Screening crystals that contain indium by transverse speed of sound

We look for a crystal among 11 crystals that contain indium with a transverse speed of sound of 2.624 km/s. A result within 0.050 km/s counts. Each candidate is calculated on its own with PET-OMat-S in UPET.

Below is the mean nearest-neighbour distance of each candidate. These numbers are from earlier calculations.

```
candidate,mean nearest-neighbour distance (Å)
In2AsP (Pmn2_1),2.60
In7Au4Bi (Amm2),2.88
Zn2InCuS4 (I-42m),2.35
In4Sb2AsP (P-42m),2.70
Li2InPb (Heusler),3.01
YScIn2N4 (C2),2.32
In6Sb5P (P-4m2),2.81
GaIn5P6 (P3m1),2.53
In4Sb2AsP (Pmm2),2.73
InP (zinc blende),2.58
InFeMo (I4mm),2.60
```

The choice was guided by earlier results for crystals that contain indium. In that group, those with a larger mean nearest-neighbour distance mostly have a lower transverse speed of sound.

First we calculate In2AsP. It gives 2.383 km/s.

Since the result is too low, we look for a smaller mean nearest-neighbour distance. GaIn5P6 has 2.53 Å. Its result is 2.699 km/s.

A straight line through the last two results puts the target at a mean nearest-neighbour distance of about 2.55 Å. Of the crystals left, InP comes closest, at 2.58 Å. It gives 2.593 km/s.

The value is close enough to 2.624 km/s. This crystal is the answer.